The task was to find a crystal with a band gap of 3.12 eV, within 0.20 eV, among 14 crystals that contain oxygen. Calculations used PBE+D3 in CP2K 2026.2, one crystal after another.

Each candidate had a mean nearest-neighbour distance from previous calculations. These values are listed below.

| candidate | structure | mean nearest-neighbour distance (Å) |
|---|---|---|
| ZnGeO3 | R3c | 1.920 |
| MgZn3O4 | Cm | 1.992 |
| SnO2 | P6_3mc | 2.137 |
| CO2 | Fddd | 1.382 |
| ZnCdSn2O6 | R3 | 2.085 |
| InBiO3 | Pnma | 2.216 |
| Bi4TeSeO4 | Cmmm | 2.567 |
| CdCu2SnO4 | C2/m | 1.939 |
| Si2GeSnO8 | P3 | 1.663 |
| GeO2 | P4_12_12 | 1.770 |
| Bi4PIO4 | C2/m | 2.455 |
| MgCdAs2O7 | C2 | 1.802 |
| GaAgH4O4 | P2/m | 1.225 |
| SiO2 | Fddd | 1.619 |

Earlier results for crystals that contain oxygen showed a pattern. Those with a larger mean nearest-neighbour distance mostly had a smaller band gap. This guided the choice. The search began with MgZn3O4, which gave 1.24 eV. Below the target. A crystal with a smaller mean nearest-neighbour distance was needed. We took SiO2 (1.619 Å), which gave 6.83 eV. A linear estimate placed the target at a mean nearest-neighbour distance of about 1.867 Å. Among the remaining crystals, ZnGeO3 was closest at 1.920 Å. It came out at 1.18 eV. The linear estimate gave a mean nearest-neighbour distance of about 1.817 Å. MgCdAs2O7, at 1.802 Å, was the nearest candidate left. Its result was 2.06 eV. From the last two results, a straight line pointed to a mean nearest-neighbour distance near 1.660 Å. We took Si2GeSnO8, whose mean nearest-neighbour distance was 1.663 Å. It gave 3.24 eV. That was within the tolerance, so this crystal was the one sought. No more crystals were tried.